I look for an ionisation energy of 6.58 eV, within 0.10 eV, among 12 films with (010) faces. The calculations are done with MS2 in VASP 6.6.1, one crystal at a time. I should add that the structures themselves were relaxed earlier with r2SCAN, not with the method used for these values. Here is the band gap of each candidate, as found in earlier calculations.

```
candidate	crystal structure	film	band gap (eV)
Al4Sb2AsP(010)	Cm	10.4 Å	0.8
SiGeO4(010)	Cmmm	6.1 Å	3.0
Zn2SnO4(010)	Pbam	14.6 Å	1.5
AlIn2SbAs2(010)	Imm2	8.6 Å	0.8
Al4AsP3(010)	Cm	9.8 Å	1.3
ZnWO4(010)	P2/c	11.4 Å	3.1
Ca2PbO4(010)	Pbam	14.6 Å	1.8
GeSnSb2Te5(010)	Cm	12.4 Å	0.6
TaVO5(010)	P2_1/m	9.3 Å	1.4
NaMoO3F(010)	P2_1/m	7.4 Å	3.4
Tl3AsSe2S(010)	Cm	14.4 Å	1.2
NaNO2(010)	Imm2	10.8 Å	2.4
```

Within films with (010) faces, earlier results point to a trend: the band gap and the ionisation energy mostly increase together. I choose the next candidate with this in mind.

For Zn2SnO4(010), the first candidate, I find 6.26 eV. That is too low, so I turn to a crystal with a larger band gap: Ca2PbO4(010), at 1.8 eV. It gives 5.00 eV. This goes against the rule of thumb: Ca2PbO4(010) takes me further from the target. So the band gap is not the whole story, and I keep going. Since the value lies below the target, I choose a crystal with a larger band gap. This is ZnWO4(010) (3.1 eV), which gives 7.26 eV. From a linear estimate based on the last two results, the target should lie near a band gap of 2.7 eV. The closest remaining candidate is SiGeO4(010) (3.0 eV). It gives 8.20 eV. The result for SiGeO4(010) moved away from the target, against the rule of thumb, so the band gap is not all that matters. I carry on with the search. Since the value lies above the target, I choose a crystal with a smaller band gap. This is NaNO2(010) (2.4 eV), which gives 6.60 eV. That meets the target 6.58 eV within the tolerance, so the search ends with this crystal.